## Finding the biaxial strain in the (001) plane that gives GaCuSeS (Cc) a chosen mean nearest-neighbour distance

Using PBE in the unnamed plane-wave code, I searched for the biaxial strain in the (001) plane at which GaCuSeS (Cc) has a mean nearest-neighbour distance of 2.3482 Å, with a tolerance of 0.0007 Å. The calculations were limited to the settings -0.75, 0, +0.75 and +1.5 %. Any answer therefore refers to one of these values rather than to a point in between.

A first run was made at 0 %, and the result is 2.3431 Å. It is known that stretching a crystal usually moves its atoms apart. As the result up to this point was too low, this pointed towards +1.5 %, which gave 2.3525 Å. A straight line through the last two runs reaches the target at about +0.81 %. The nearest available setting is +0.75 %, which gives 2.3479 Å. As this falls within the tolerance, no further runs were needed.